Question: which of 11 crystals of three elements has a maximum zone-centre phonon frequency without LO shift of 474.52 cm⁻¹, within 20.00 cm⁻¹? The maximum zone-centre phonon frequency without LO shift is calculated for one candidate at a time with SevenNet-l3i5 in SevenNet.

The table below lists the mean nearest-neighbour distance of each candidate, taken from earlier calculations.

| candidate | mean nearest-neighbour distance (Å) |
|---|---|
| CoNiPt2 (I-4m2) | 2.6607 |
| TaVS5 (I4mm) | 2.2226 |
| TiIrO3 (R3c) | 1.9750 |
| Zn3CuO4 (Cm) | 1.9873 |
| AlCuO2 (I-42d) | 1.8756 |
| HfGe3Sn4 (P3m1) | 2.6415 |
| Hf3Ti5N8 (P-4m2) | 2.1599 |
| CdFe2Ru (Heusler) | 2.6735 |
| AgHgN (P-6m2) | 2.2098 |
| CuAgCl2 (P4/mmm) | 2.6975 |
| Si3CO8 (Fmm2) | 1.5114 |

Within crystals of three elements, the mean nearest-neighbour distance and the maximum zone-centre phonon frequency without LO shift have tended to move in opposite directions: those with a larger mean nearest-neighbour distance mostly have a lower maximum zone-centre phonon frequency without LO shift. This informs the choice. A first calculation for TiIrO3 returns 606.81 cm⁻¹. With the result too high, the search moves to Hf3Ti5N8, whose mean nearest-neighbour distance is 2.1599 Å, a larger value. It yields 575.77 cm⁻¹. That is too high, so a crystal with a larger mean nearest-neighbour distance is next: TaVS5, with a mean nearest-neighbour distance of 2.2226 Å. It gives 486.00 cm⁻¹. This is the crystal the search was looking for, so it ends here.